PBEsol calculations in VASP locate the biaxial strain in the (100) plane that gives Sc3AlN4 (Pmmm) a density of 4.231 g/cm³, within 0.008 g/cm³. The available runs cover -0.75, 0, +0.75 and +1.5 % and no settings in between.

The search begins at 0 %, which gives 4.286 g/cm³. The current result is too high, and stretching a crystal usually lowers its density. The search therefore tries +1.5 % next and obtains 4.186 g/cm³. A straight line through the last two runs reaches the target at about +0.82 %. The nearest available setting is +0.75 %, which gives 4.236 g/cm³. This is close enough to 4.231 g/cm³ to meet the tolerance, so no further runs follow.